Using MACE with MACE-MPA-0, I determine which of 10 crystals that contain rubidium has an elastic constant C13 of 15.13 GPa, to within 2.00 GPa, by calculating one candidate after another. For each candidate the formation energy is available from earlier calculations and is listed here.

```
candidate   structure  formation energy (eV/atom)
RbScFeN2        P-4m2                     -0.5379
CsRbH2           R-3m                     -0.2134
Rb4ZnAsP          R3m                     -0.3931
RbScCuN2        P-4m2                     -0.4312
Rb2Ca2SbAs       P4mm                     -0.8289
Rb2KTa3O9        P3m1                     -2.7494
RbAgIBr           R3m                     -1.0339
RbHf2AlO6      P4/mmm                     -3.0709
RbLaRu2O6      P4/mmm                     -1.8104
RbLaPb2O6      P4/mmm                     -1.7245
```

Earlier results for crystals that contain rubidium show that those with a higher formation energy mostly have a lower elastic constant C13. I use this to guide the choice of the next candidate. I begin with RbScFeN2 and obtain an elastic constant C13 of 7.20 GPa. The last value is too low. I continue with Rb2Ca2SbAs, whose formation energy of -0.8289 eV/atom is lower, and get 16.34 GPa. The result is close enough to 15.13 GPa, so this crystal is my answer.